At which strain along [110] under uniaxial stress does the mean nearest-neighbour distance of ZrHfO4 (P-4m2) come to 2.0626 Å, within 0.0007 Å? We determine this with PBEsol in VASP. The available settings are -1.6, -0.8, 0, +0.8 and +1.6 %, and no others.

At 0 %, the first run yields 2.0671 Å.

The current result is too high. It is known that stretching a crystal usually moves its atoms apart. The search accordingly steps to -1.6 %, where the value becomes 2.0607 Å.

The last two runs, joined by a straight line, point to about -1.12 %. At -0.8 %, the nearest available setting, the result is 2.0640 Å.

The target of 2.0626 Å lies between the results for -1.6 % and -0.8 %, two neighbouring settings, but neither result falls within the tolerance. The closer of the two is -0.8 %, with 2.0640 Å. A straight line between both results reaches the target at about -1.14 %.